Choosing the biaxial strain in the (010) plane that gives MnFeNiPt (Pmmm) a target Fermi velocity

For MnFeNiPt (Pmmm), we look for the biaxial strain in the (010) plane at which the Fermi velocity comes to 2.947 ×10⁵ m/s, allowing a deviation of 0.009 ×10⁵ m/s. Each run uses PBEsol in VASP 6.6.1. Calculations are available only at the following settings: -1.5, 0, +1.5 and +3 %.

A first calculation at 0 % returns 2.895 ×10⁵ m/s. Because the result is too low and one run gives no direction, we add a run at -1.5 %, which yields 2.950 ×10⁵ m/s. We have reached the target of 2.947 ×10⁵ m/s within the tolerance, so we stop. Between the runs, an interpolation puts exactly 2.947 ×10⁵ m/s at roughly -1.42 %.